# Looking for a target minimum direct gap among crystals of space group Imm2

The question here is which of 12 crystals of space group Imm2 has a minimum direct gap of 1.866 eV, within 0.060 eV. We calculate the minimum direct gap for one candidate at a time with PBE in CP2K. Before these calculations, all structures were relaxed with PBEsol.

Here are the candidates with their known mean atomic mass:

```
candidate     mean atomic mass (u)
Cd3Te2Se                     111.9
In5As2P3                      81.7
Ga5As2P3                      59.1
Ge2SnC3                       50.0
TiSiGeSnO8                    32.9
YScGaN3                       40.9
Ta2Sn2Pb4O13                  77.9
Zn3Te2Se                      88.4
Al5As2P3                      37.8
Ga2InAs2P                     72.5
LuScInN3                      62.8
Al2In3As5                     77.3
```

To choose among the candidates, we lean on earlier results for crystals of space group Imm2. In those, a higher mean atomic mass mostly came with a smaller minimum direct gap.

1. We start with Al2In3As5, which gives 0.465 eV.
2. That is too low, so we pick a crystal with a lower mean atomic mass next: Al5As2P3, whose mean atomic mass is 37.8 u. It gives 1.339 eV.
3. Too low, so the next candidate should have a lower mean atomic mass. We take TiSiGeSnO8 (32.9 u) and get 1.899 eV.

This crystal meets the target of 1.866 eV within the tolerance, and the search ends.